So here's the problem: of 15 crystals of space group P4/mmm that contain oxygen, which one has a density of 5.988 g/cm³, to within 0.200 g/cm³? We'll compute the density one candidate at a time, with LDA in VASP 6.6.1.

What we already know for every candidate is the mean atomic mass, listed here.

```
candidate,mean atomic mass (u)
KLaTi2O6,37.0
W3MoO12,52.5
HfTaPb2O6,87.0
MnAlBi2O6,59.6
ReMoO6,47.3
ZnCdO2,52.4
BaCaHf2O6,63.0
KLaZr2O6,45.6
LaAl2BiO6,49.8
Ba6SnPbO2,118.2
Ba2ScBiO6,62.5
TiCl2O,33.7
BaCaTi2O6,36.9
Ti2SnPbO6,51.8
TaAlSn2O6,54.1
```

Earlier results for crystals of space group P4/mmm that contain oxygen show that those with a higher mean atomic mass mostly have a higher density. That gives us a way to choose the next candidate.

1. For the first run we take BaCaHf2O6 and get 7.724 g/cm³.
2. The value is above the target, so we move to KLaZr2O6, with its lower mean atomic mass of 45.6 u. It gives 5.568 g/cm³.
3. The linear estimate says a mean atomic mass of about 49.0 u. The best match left is LaAl2BiO6, with 49.8 u, and it comes out at 7.937 g/cm³.
4. The result is above the target, so we pick a crystal with a lower mean atomic mass, namely ReMoO6 at 47.3 u, and get 5.914 g/cm³.

That meets the target of 5.988 g/cm³ within the tolerance, so this crystal is the answer. The search took four runs.